It is to be determined at which pressure the density of HgF (I4/mmm) reaches 9.980 g/cm³, within 0.020 g/cm³. This is answered by calculations with rev-vdW-DF2 in VASP 6.6.1. Only the settings 0, 0.5, 1 and 1.5 GPa are available for runs.

Starting at 0 GPa, the first result is 9.703 g/cm³. The next setting is 0.5 GPa, since the value so far is too low and pressure raises the density. The run with 0.5 GPa returns 9.845 g/cm³. A straight line through the last two runs reaches the target at about 0.98 GPa. The nearest available setting, 1 GPa, is used next and gives 9.969 g/cm³. The target is thereby met within the tolerance, so no further runs are made.